This section seeks the biaxial strain in the (001) plane at which LaIrSi3 (I4mm) attains a volume per atom of 17.935 Å³, to within 0.050 Å³, using PET-OMat-S as implemented in UPET 0.3.1. Calculations are available only at -3, -2, -1 and 0 %, so the answer can be given only in terms of these settings.

The first setting tried is 0 %, which gives 18.278 Å³.

The present value is too high. Given that stretching a crystal usually gives it more volume, the appropriate step is towards -1 %, and the run at that setting returned 18.045 Å³.

Since the step moved towards the target but did not reach it, the next run goes further in the same direction, to -2 %, and returns 17.804 Å³.

At this point the search stops without success. The results for -2 % and -1 % enclose the target of 17.935 Å³, yet these neighbouring settings both miss the tolerance. Of the two, -1 % comes closest with 18.045 Å³, and a linear estimate between them puts the target at approximately -1.5 %.